We are looking among 11 bismuth-doped crystals for one with a maximum gap near the Fermi level of 1.4 eV, give or take 0.1 eV. Candidates are calculated one by one with LDA in CP2K 2026.2. For each candidate, the distance to the site's neighbours from earlier calculations is listed below.

\begin{tabular}{lrrr}
\hline
candidate & crystal structure & defect & mean distance to neighbours (Å) \\
\hline
SnS2 & CdI2 type & Bi-doped, cell of 27 atoms & 2.9223 \\
Zn2TeSe & R3m & Bi-doped, cell of 28 atoms & 2.6101 \\
PbO & P6\_3mc & Bi-doped, cell of 32 atoms & 2.2200 \\
TiSnS4 & P-3m1 & Bi-doped, −1.2\% biaxial strain in the (0001) plane, cell of 24 atoms & 2.9358 \\
Si & Cmcm & Bi-doped, cell of 60 atoms & 2.6331 \\
GeSiC2 & P-4m2 & Bi-doped, cell of 32 atoms & 2.1537 \\
MgSc2Se4 & I4\_1/amd & Bi-doped, cell of 28 atoms & 2.7432 \\
Mo2TeSeS2 & P3m1 & Bi-doped, cell of 24 atoms & 2.8148 \\
Sb2SeSI2 & Pmc2\_1 & Bi-doped, cell of 24 atoms & 2.9699 \\
SiGe & zinc blende & Bi-doped, cell of 32 atoms & 2.6644 \\
Al2AsP & Pm & Bi-doped, cell of 48 atoms & 2.6017 \\
\hline
\end{tabular}

The choice is guided by earlier results for bismuth-doped crystals, where a larger distance to the site's neighbours usually came with a smaller maximum gap near the Fermi level.

For the first candidate, Bi-doped TiSnS4, the maximum gap near the Fermi level is 0.3 eV. We fell short, so the next pick has a smaller distance to the site's neighbours. That is Bi-doped PbO, with 2.2200 Å, giving 1.1 eV. Below target, so on to Bi-doped GeSiC2, where the distance to the site's neighbours is smaller (2.1537 Å). It gives 1.4 eV. The search is done, since this crystal is the match. Total: three runs.